Searching films with (100) faces that contain silver for a given density of states near the Fermi level

Which of 16 films with (100) faces that contain silver has a density of states near the Fermi level of 1.10 states/eV per atom, within 0.03 states/eV per atom? The density of states near the Fermi level is calculated with PBE in VASP, one candidate at a time. We begin from earlier calculations, which give the following mean nearest-neighbour distance for the candidates.

```
candidate	crystal structure	film	mean nearest-neighbour distance (Å)
NiCuAgSn(100)	Pmn2_1	6.7 Å	2.669
CuAg2Sn(100)	Pmn2_1	7.1 Å	2.837
Ti5Cu3Ag2(100)	–	8 Å, Ag at the surface	2.650
LiNi2AgP2(100)	–	8 Å, Ag at the surface	2.312
InAg3(100)	C2/m	15.1 Å	2.922
Ag(100)	C2/m	10.3 Å	2.872
MgAgSb(100)	P4/nmm	11.1 Å	2.849
Ag3Sn(100)	Pmmn	12.2 Å	2.982
Co3Ag(100)	I4/mmm	3.7 Å	2.455
Al2InAg3(100)	–	7 Å, Al at the surface	2.857
Li2Ag5(100)	C2/m	9.6 Å	2.766
ScAg2(100)	I4/mmm	8.9 Å	2.886
TiAgPd2(100)	Pmmn	4.6 Å	2.534
In4NiAg(100)	I422	13.6 Å	2.740
MgNi2AgGe2(100)	Pmn2_1	6.1 Å	2.431
LiFe2AgAs2(100)	–	8 Å, Ag at the surface	2.441
```

Among films with (100) faces that contain silver, a larger mean nearest-neighbour distance mostly goes with a lower density of states near the Fermi level, according to earlier results. We use this to choose the next candidate.

For the first candidate, ScAg2(100), the calculation gives 0.74 states/eV per atom. The result is below the target. We therefore turn to a crystal with a smaller mean nearest-neighbour distance, namely Ti5Cu3Ag2(100) (2.650 Å), and obtain 1.10 states/eV per atom. The search is therefore complete after two runs, and this crystal is the answer.